On the pressure required for a given mean nearest-neighbour distance of LiAuO (Fddd)

For LiAuO (Fddd), the pressure is sought at which the mean nearest-neighbour distance comes to 1.931 Å, within 0.003 Å. Each run is a calculation with r2SCAN in the unnamed code. The set of settings at which calculations were possible is limited to 0, 5, 10, 15 and 20 GPa.

The first calculation, at 15 GPa, gives 1.943 Å. The search has so far produced a value that is too high. As pressure usually brings the atoms closer together, the next run is made at 20 GPa, which returns 1.931 Å. This lies within the tolerance around the target of 1.931 Å, and the search ends after two runs.